Among 10 crystals that contain iron, one with a formation energy of −0.5803 eV/atom, within 0.1000 eV/atom, is sought. Calculations with PBEsol in GPAW 26.7.0 are run one candidate at a time.

The table below shows the mean nearest-neighbour distance for each candidate. The values come from earlier calculations.

| candidate | structure | mean nearest-neighbour distance (Å) |
|---|---|---|
| LiFeAgTe2 | C2/m | 2.68 |
| Ba2VFeO6 | Pmm2 | 2.04 |
| AlFeRe2 | Pmmm | 2.52 |
| FeAs4 | C2/c | 2.32 |
| BaFe2SbP | I4mm | 2.47 |
| FeRu | P4/nmm | 2.50 |
| LiFeP | P4/nmm | 2.34 |
| MnCr4FeB4 | P4/m | 2.02 |
| BaY2FeO5 | Immm | 2.20 |
| TiFeRuBiO6 | R3 | 2.01 |

Among crystals that contain iron, a larger mean nearest-neighbour distance mostly goes with a higher formation energy. This follows from earlier results and guides the search.

1. First, FeRu is calculated. The result is 0.1083 eV/atom.
2. Since the value is too high, we move to a smaller mean nearest-neighbour distance. The candidate is LiFeP (2.34 Å), which gives −0.6940 eV/atom.
3. This is too low, so the next candidate has a larger mean nearest-neighbour distance: BaFe2SbP, with 2.47 Å. It gives −0.5616 eV/atom.

This matches the target of −0.5803 eV/atom. The search stops with this crystal.